## Identifying a crystal with a specified transverse speed of sound among crystals of space group C2/m

We sought the crystal among 13 crystals of space group C2/m whose transverse speed of sound is 2.362 km/s, within 0.100 km/s. The transverse speed of sound was calculated for one candidate at a time with MACE-MPA-0 in MACE.

The table below gives the known mean atomic mass for each candidate.

```
candidate   mean atomic mass (u)
Zr2Hf4NbN7                    78
ZrWSn2S8                      64
Sc2Si2O7                      23
Ge3SnTe4                     106
MnFeS2O8                      25
MnSnN2                        50
CaHfRu4Ge4                    91
LuYO3                         62
Cu3Au5Sn8                    133
BaSrAl4Ga4                    61
NaSn2BiO6                     57
Al4CuRh                       46
Sc5GaN6                       32
```

For crystals of space group C2/m, earlier results indicate that the transverse speed of sound is mostly lower where the mean atomic mass is higher. The choice of candidates follows this trend.

We started with Al4CuRh, which gave 2.975 km/s. The value was too high. The next candidate, ZrWSn2S8, has a higher mean atomic mass of 64 u, and it gave 2.280 km/s. It is therefore the crystal that was looked for. The search required two runs.